# Tuning the Young's modulus of In4SbAs2P (Pmm2) by share of In replaced by Ga

The aim is to find the share of In replaced by Ga at which the Young's modulus of In4SbAs2P (Pmm2) reaches 82.8 GPa, within 1.0 GPa. This is determined with MACE-MPA-0 calculations in MACE 0.3.16. Runs are available at 25, 50, 75 and 100 % and at no intermediate or further settings.

The first run, at 25 %, gives 59.5 GPa. With the first run at the edge of the range giving too low a value, the search could only move in one direction. 75 % was therefore used next and gave 73.5 GPa. The change was in the right direction but too small. Going further, to 100 %, gives 83.0 GPa. This meets the target within the tolerance. The search stops here, with three runs made in total.

The table below records each of the runs described above in the sequence in which they were carried out.

```
share replaced (%)	Young's modulus (GPa)
25	59.5
75	73.5
100	83.0
```